This section searches 12 crystals that contain germanium for a minimum direct gap of 3.31 eV, with a tolerance of 0.10 eV. Each candidate is calculated in turn with HSE06@PBE using GPAW. The crystal structures used in these calculations had previously been relaxed with rev-vdW-DF2.

The mean atomic mass of each candidate is already known and is listed below.

| candidate | mean atomic mass (u) |
|---|---|
| Zn2GeS3 (P3m1) | 50 |
| Ge2BiAsTe5 (P3m1) | 119 |
| Ge4TeSe3 (Pm) | 82 |
| BaGeF4 (P4/nmm) | 48 |
| Ge3I4Br2 (P-3m1) | 98 |
| GeC (P-6m2) | 42 |
| GePbO2 (Pnma) | 78 |
| Ge7SnSe6S2 (Pm) | 73 |
| GeTe (Cmcm) | 100 |
| ZnGeO2 (Cm) | 43 |
| GeSnPb2S4 (Pm) | 92 |
| MgGeO2 (Cmc2_1) | 32 |

Within crystals that contain germanium, earlier results link a higher mean atomic mass to a smaller value of minimum direct gap in most cases. The candidates are chosen accordingly. The calculation for Ge4TeSe3, taken first, yields 1.00 eV. Too low a value calls for a lower mean atomic mass, so MgGeO2 (32 u) follows. It gives 3.36 eV. With this result the search for a crystal matching 3.31 eV is complete.